The task is to find the strain along [100] under uniaxial stress at which TaW2MoS8 (Pmm2) has a volume per atom of 17.07 Å³, to within 0.01 Å³. I use GFN1-xTB in tblite for the runs. Runs are possible at 0, +0.8, +1.6 and +2.4 %, and at no settings outside this list.

The run at 0 % comes first and gives 16.98 Å³. So far the result has been too low. Stretching a crystal usually gives it more volume, which is why I chose +1.6 % for the next run. The result was 17.15 Å³.

A straight line through the last two runs reaches the target at about +0.85 %. The nearest available setting is +0.8 %, which gives 17.07 Å³. That is within the tolerance, so the search stops here.